This section looks at the mean nearest-neighbour distance of B2PN (Cm). We look for the share of P replaced by As where it equals 1.6988 Å, within 0.0010 Å. All runs use PBEsol in VASP. Only the following settings are possible for the runs: 0, 33.3, 66.7 and 100 %.

The first run is at 0 %. It gives 1.6722 Å.

The search started at one end of the range, and the result was too low. That leaves only the settings on one side. I chose 33.3 % for the next run. The result was 1.6809 Å.

We moved in the right direction but did not reach the target. So we continue to 66.7 %. The result is 1.6923 Å.

A linear estimate from the last two runs gives about 86 %. The closest setting we have is 100 %. The run there gives 1.6995 Å.

This result is within the tolerance. The search took four runs in total.

Here are all the runs, from first to last.

| share replaced (%) | mean nearest-neighbour distance (Å) |
|---|---|
| 0 | 1.6722 |
| 33.3 | 1.6809 |
| 66.7 | 1.6923 |
| 100 | 1.6995 |